Which of 13 crystals of three elements has a minimum direct gap of 6.346 eV, within 0.200 eV? Candidates were calculated one at a time using HSEsol in VASP. All calculations used structures previously relaxed at the PBE level.

The table below gives the known mean atomic mass for every candidate.

| candidate | structure | mean atomic mass (u) |
|---|---|---|
| HfSiO4 | P2 | 45 |
| HgCdTe2 | P6_3mc | 142 |
| HfTiO4 | P-42_1m | 48 |
| CdPdO2 | Pmna | 63 |
| Zr3TiS8 | Amm2 | 48 |
| Y2InN3 | P-3m1 | 56 |
| Mg4Te3Se | Cm | 70 |
| Ba3WS6 | Fm-3m | 79 |
| Ge3SnO8 | C2/m | 39 |
| AlIn3N4 | P-43m | 53 |
| Tl2BrCl | P4mm | 131 |
| Sc2Si2O7 | C2/m | 23 |
| GaInO3 | R3c | 47 |

Previous results for crystals of three elements had shown that a higher mean atomic mass was mostly accompanied by a smaller minimum direct gap, and the next pick was based on this. The initial candidate, HgCdTe2, yielded a minimum direct gap of 0.357 eV. With the result too low, the search moved to a lower mean atomic mass: Sc2Si2O7 (23 u), which gave 6.436 eV. The result met the target of 6.346 eV within the tolerance, so this was the crystal being sought.